Which of 14 films that contain strontium has a surface energy of 1.05 J/m², within 0.04 J/m²? The surface energy is calculated for one candidate at a time with PBEsol in VASP. The following values of mean nearest-neighbour distance come from earlier calculations on the candidates.

```
candidate         crystal structure    film  mean nearest-neighbour distance (Å)
SrCaMg4(10-10)               P6_3mc  16.5 Å                               3.2666
SrCd2As2(10-11)               P-3m1   6.8 Å                               2.7398
BaSrBi(100)                  I4/mmm   7.6 Å                               3.4548
SrB6(110)                     Pm-3m   5.9 Å                               1.8536
SrLaGaO4(100)                  I4mm   7.7 Å                               2.1088
KSr2AsI2(11-20)               P-6m2   6.7 Å                               3.1677
SrAl2InSb(11-20)               P3m1   4.5 Å                               2.8249
Sr2TiSnO6(100)                 I4/m   5.6 Å                               2.0056
Sr2HfSnO6(100)                 I4/m   8.5 Å                               2.1026
SrAlSi(11-20)                 P-6m2   8.5 Å                               2.7179
SrCuSb(11-20)              P6_3/mmc   4.5 Å                               2.6680
Sr2N(11-20)                    R-3m   9.5 Å                               2.4144
Sr4Se3S(10-10)                 R-3m   5.0 Å                               2.8954
SrLi4N2(110)               I4_1/amd   4.0 Å                               1.9885
```

For films that contain strontium, earlier results suggest that the surface energy is mostly lower where the mean nearest-neighbour distance is larger. The choice of candidates follows this trend.

Starting with Sr2HfSnO6(100), the surface energy comes out at 1.31 J/m². The result is above the target. The next candidate, Sr2N(11-20), has a larger mean nearest-neighbour distance of 2.4144 Å and gives 0.65 J/m². On a straight line through the two latest results, the target corresponds to a mean nearest-neighbour distance near 2.2254 Å. Next is SrLaGaO4(100), the closest of those left at 2.1088 Å. It gives 1.06 J/m². Since the value is within the tolerance, this crystal is the answer, and no further crystals need to be checked.